### Finding the shear strain between [1-100] and [0001] at which SiO2 (P3_221) reaches the wanted minimum optical phonon frequency

The task is to find the shear strain between [1-100] and [0001] giving SiO2 (P3_221) a minimum optical phonon frequency of 117 cm⁻¹, to within 1 cm⁻¹. Runs are done with HSE06 in the unnamed plane-wave code. The available settings are limited to 0, +2.25, +4.5 and +6.75 %.

Starting at +4.5 % gives 101 cm⁻¹. The value is too low, but a single run cannot tell which way to move. At 0 % we get 120 cm⁻¹. With the target between 0 % and +4.5 %, the next run is at +2.25 %, which gives 117 cm⁻¹. The result meets the target of 117 cm⁻¹ within tolerance, and the search is complete.